# Screening crystals that contain magnesium by Debye temperature

Which of 13 crystals that contain magnesium has a Debye temperature of 284.20 K, within 10.00 K? The Debye temperature is calculated with PBE in the unnamed code, one candidate at a time. Each candidate's mean nearest-neighbour distance is available from earlier work, summarised here:

| candidate | structure | mean nearest-neighbour distance (Å) |
|---|---|---|
| Ca2Mg4AsN3 | Cm | 2.269 |
| Mg2HfSnO6 | R3 | 2.054 |
| MgZn3Sn2O8 | R-3m | 2.032 |
| MgMnSe2 | P-4m2 | 2.543 |
| Sr2MgNb2PbO9 | P-3m1 | 2.148 |
| Mg4TeSe3 | R3m | 2.618 |
| Ca3Mg2 | P4/mbm | 3.342 |
| MgGeO3 | C2/m | 1.820 |
| MgScTlAg | F-43m | 3.016 |
| La4Mg3Zn | Im-3m | 3.389 |
| K2MgSnF6 | C2/m | 2.284 |
| MgZn2Cd2S5 | R3m | 2.422 |
| MgTiO3 | R-3 | 1.911 |

The choice is guided by a trend seen earlier for crystals that contain magnesium: those with a larger mean nearest-neighbour distance tend to have a lower Debye temperature.

1. The search opens with MgMnSe2, and the result is 224.37 K.
2. That is too low, so a crystal with a smaller mean nearest-neighbour distance is next: MgZn2Cd2S5, whose mean nearest-neighbour distance is 2.422 Å. It gives 278.71 K.

This crystal fits the target, and the search ends here.